**Which share of Pd replaced by Ru gives Pd (fcc) the wanted Young's modulus**

I want the share of Pd replaced by Ru at which Pd (fcc) has a Young's modulus of 505 GPa, to within 20 GPa. To find it, I run PET-OMAD-S calculations in UPET. Runs are only possible at 0, 25, 50, 75 and 100 %.

The first run, at 0 %, gives 92 GPa.

Starting from the extreme setting gave a value that is too low, so I move inward to 25 %. The result is 259 GPa.

That moved toward the target but fell short. I continue to 50 % and get 329 GPa.

The last step went the right way but not far enough, so I go on to 75 %. It gives 423 GPa.

A straight line through the last two runs reaches the target at about 97 %. The nearest available setting is 100 %, which gives 508 GPa.

With this I have met the target of 505 GPa after five runs.